**Which of the crystals of four elements has the wanted Young's modulus**

Which of 12 crystals of four elements has a Young's modulus of 113.1 GPa, within 9.0 GPa? We answer this by calculating the Young's modulus with SevenNet-l3i5 in SevenNet 0.13.0, one candidate after the other.

We start from the formation energy of the candidates, taken from earlier calculations and collected in the table below.

```
candidate,structure,formation energy (eV/atom)
SrHf2CdO6,Fm-3m,-2.828
Zr3HfV2Re6,P3m1,-0.391
Ti2TaNb2N5,C2/m,-1.283
Mg2ZrHfO6,P4/mmm,-2.516
NiRu5Si3Ge3,Imm2,-0.375
Ba3ZrSn2O9,P4/mmm,-2.541
Na8NbGaO8,C2/m,-1.553
TaCuAg2Te4,P-42m,-0.268
K3Ta2NbO9,P-3m1,-2.591
CaZrTi2O6,Fm-3m,-2.695
VFeIrGe,F-43m,-0.232
HfZn2SnO6,R3,-2.081
```

Earlier results for crystals of four elements show that those with a higher formation energy mostly have a lower Young's modulus. This guides which candidate to try next.

Our first calculation, for Na8NbGaO8, gives a Young's modulus of 37.2 GPa. Since the value is too low, we pick Ba3ZrSn2O9, whose formation energy is lower at -2.541 eV/atom. The calculation gives 222.4 GPa. Drawing a straight line through the last two results, we expect the target near a formation energy of -1.958 eV/atom. The closest remaining candidate is HfZn2SnO6 at -2.081 eV/atom, which gives 183.3 GPa. For a target of 113.1 GPa, the results so far and the search rule place the required formation energy between -2.081 eV/atom and -1.553 eV/atom. None of the candidates not yet tried has a formation energy in that window, so the search ends without a match after three runs. The best result was 183.3 GPa, found for HfZn2SnO6.